Which of 11 films with (010) faces that contain oxygen has an electron affinity of 6.3 eV, within 0.1 eV? We calculate the electron affinity for one candidate at a time, with HSE06@PBE in GPAW. The geometries are those relaxed with PBE, not with the method used for the values. Here is the band gap of each candidate, as known from earlier calculations.

\begin{tabular}{lrrr}
\hline
candidate & crystal structure & film & band gap (eV) \\
\hline
MgZn2O3(010) & Imm2 & 9.8 Å & 3.4 \\
GeSnO4(010) & Cmmm & 10.0 Å & 2.2 \\
Mg2ZnCdO4(010) & Amm2 & 16.0 Å & 2.5 \\
TaGaO4(010) & Pmc2\_1 & 15.0 Å & 4.7 \\
PbCO3(010) & Pnma & 5.2 Å & 5.4 \\
NbBiO4(010) & P2/c & 5.7 Å & 4.3 \\
TaNbO5(010) & P2\_1/m & 7.7 Å & 4.4 \\
MgBe3O4(010) & Cm & 4.3 Å & 5.2 \\
NaNO2(010) & Imm2 & 5.5 Å & 4.5 \\
Li2AlGaO4(010) & C2/m & 4.3 Å & 3.6 \\
Ca2PbO4(010) & Pbam & 19.8 Å & 2.7 \\
\hline
\end{tabular}

Among films with (010) faces that contain oxygen, a larger band gap mostly goes with a smaller electron affinity, as earlier results show. This guides our next pick.

We start with NaNO2(010). The result is 3.1 eV.

This is too low. So we pick a crystal with a smaller band gap: GeSnO4(010), with 2.2 eV. It gives 6.3 eV.

This crystal meets the target. No further calculation is needed.